Which of these 10 crystals that contain phosphorus has an estimated Vickers hardness of 3.8 GPa, within 0.1 GPa? We calculate the estimated Vickers hardness for one candidate at a time, using PET-OMAD-S in UPET.

Here is the bulk modulus for each candidate, as found in earlier calculations:

\begin{tabular}{lr}
\hline
candidate & bulk modulus (GPa) \\
\hline
Ga3AsPN (P3m1) & 89 \\
AlB2SbP2 (P3m1) & 105 \\
AlIn3P4 (P-43m) & 69 \\
In6SbAs2P3 (P-4m2) & 55 \\
AlGaAsP (Pm) & 73 \\
Al2In6AsP7 (P3m1) & 66 \\
Ga5InAs4P2 (Pm) & 66 \\
Ga4SbAsP2 (I-42m) & 66 \\
AlGaIn4Sb2P4 (Cm) & 59 \\
In4As3P (Pmm2) & 56 \\
\hline
\end{tabular}

For crystals that contain phosphorus, a higher bulk modulus mostly goes with a higher estimated Vickers hardness, as earlier results show. That helps us decide which candidate to try.

The first candidate is AlB2SbP2, which gives 9.3 GPa.

Too high. So we look for a lower bulk modulus and choose In6SbAs2P3, at 55 GPa. Its result is 3.8 GPa.

This crystal matches the target of 3.8 GPa, so we are done after two runs.